To find a work function of 2.75 eV within 0.05 eV among 12 films with (010) faces that contain nitrogen, the candidates are calculated one by one with PBEsol in Quantum ESPRESSO.

The mean nearest-neighbour distance of the candidates, as obtained in earlier calculations, is summarised in the following table.

```
candidate        crystal structure    film  mean nearest-neighbour distance (Å)
Zr6CN5(010)                   Cmmm  13.7 Å                                 2.24
ZrTiN2(010)                   C2/m   9.3 Å                                 2.08
AlBPN(010)                      Cm   4.6 Å                                 1.69
Hf4CN(010)                    Cmmm  15.1 Å                                 2.22
Al2RuN3(010)                  Pmmn   4.2 Å                                 1.99
Zr2Ti2NbN5(010)               Immm   4.4 Å                                 2.13
Sc3InN4(010)                  C2/m   4.8 Å                                 2.17
Ti3CN2(010)                   Immm   6.3 Å                                 2.06
ZrHf4N5(010)                  Immm   4.5 Å                                 2.21
TiNb2CN2(010)                 Imm2   4.3 Å                                 2.11
TiMo3CN(010)                  Imm2   8.5 Å                                 2.05
Zr2Ti2CrN5(010)               Immm   6.5 Å                                 2.11
```

Among films with (010) faces that contain nitrogen, a larger mean nearest-neighbour distance mostly goes with a smaller value of work function, according to earlier results. The search makes use of this.

For AlBPN(010), the first candidate, the calculation gives 4.38 eV. This result is too high, so the next candidate has a larger mean nearest-neighbour distance: ZrTiN2(010), with 2.08 Å. It gives 2.77 eV. This crystal matches the target 2.75 eV, so the search stops here after two runs.